**A search of crystals of space group P-6m2 for a given density**

The target is a density of 5.400 g/cm³, within 0.300 g/cm³, among 12 crystals of space group P-6m2. Calculations with PBEsol in VASP 6.6.1 were done for one candidate at a time.

The table below gives the mean atomic mass of every candidate, which was known beforehand.

| candidate | mean atomic mass (u) |
|---|---|
| InSe | 97 |
| Tl2BiN3 | 110 |
| CaAuSi | 88 |
| BaAlSi | 64 |
| KCdCO3F | 33 |
| Ca3Ge2 | 53 |
| Ga2SbP3 | 59 |
| SiGe | 50 |
| Si | 28 |
| LiInPt | 106 |
| InAg3 | 110 |
| Ti3Al | 43 |

In earlier results for crystals of space group P-6m2, the mean atomic mass and the density mostly rise together, with a higher mean atomic mass going with a higher density, and this guided the choice. The first candidate is KCdCO3F, and its density comes out as 3.928 g/cm³. The result falls short of the target, so SiGe was chosen for its higher mean atomic mass (50 u). It gives 3.935 g/cm³. As this is too low, a crystal with a higher mean atomic mass was needed, and Ga2SbP3, at 59 u, gives 5.460 g/cm³. This is within the tolerance, so this crystal is the one that was being looked for.